For Mo2SeS3 (single layer), we look for the share of S replaced by Te that gives a lattice parameter b of 5.94 Å within 0.02 Å. The lattice parameter b is calculated with PET-OMat-S, using UPET. The available settings are 0, 16.7, 66.7, 83.3 and 100 %. Values between them cannot be run.

Run 1 is at 16.7 % and gives 5.62 Å. The result is too low, and one point does not give a direction. A second run at 83.3 % gives 5.94 Å. This is within the tolerance, so the search ends.